**Locating the pressure that gives CF4 (C2/c) a chosen lattice parameter a**

Target: a lattice parameter a of 8.594 Å for CF4 (C2/c), within 0.020 Å. The setting varied is pressure, and each run uses PET-OMat-S+D3(BJ) in UPET. Only the following settings can be calculated: 0, 0.5, 1 and 1.5 GPa.

The first run, at 0.5 GPa, gives 8.441 Å. So far the value is too low. It is known that pressure usually shortens the lattice parameters. Accordingly, 0 GPa is tried next and gives 8.600 Å. This is within the tolerance, so the search ends. An exact value of 8.594 Å would lie at roughly 0.019 GPa, interpolated between runs.